## Finding the pressure that gives ZnS (P6_3mc) a specified volume per atom

At which pressure does the volume per atom of ZnS (P6_3mc) come to 18.6 Å³, within 0.1 Å³? Calculations with r2SCANh, carried out in VASP, are used to answer this. The settings for which runs can be made are limited to 0, 1.5, 3 and 4.5 GPa. Values between or beyond these cannot be calculated.

At 0 GPa, the first calculation yields 19.6 Å³.

The current value is too high. It is known that pressure lowers the volume per atom, so the search continues with 3 GPa, which yields 18.9 Å³.

A linear estimate from the last two results places the target at about 4.3 GPa. The closest setting available, 4.5 GPa, gives 18.6 Å³.

The result agrees with the target of 18.6 Å³ within the tolerance, so the search is complete after three runs.